At which strain along [001] under uniaxial stress does the mean nearest-neighbour distance of Co2MoB4 (Immm) reach 1.921 Å, within 0.001 Å? Calculations with PBE in VASP answer this. Runs can be made at -3, -2, -1 and 0 % only.

The search starts at 0 %. This gives 1.936 Å. So far the value was too high. The search moved to −2 % because stretching a crystal usually moves its atoms apart. This run gave 1.921 Å. This is within the tolerance, and the search ended.